The study seeks the strain along [010] under uniaxial stress at which Al2GaSb3 (Imm2) has a minimum direct gap of 0.849 eV, within 0.007 eV. We run PBEsol in GPAW 26.7.0 with local orbitals to find it. Runs are available at 0, +0.75, +1.5 and +2.25 % and at no other setting.

We start at 0 % and obtain 0.940 eV.

The opening run at the edge of the range returns a value above the target. That leaves settings on one side only, and +1.5 % comes next, with a result of 0.845 eV.

The result lies within the tolerance, which ends the search after two runs.

An interpolation between the runs places exactly 0.849 eV at about +1.437 %.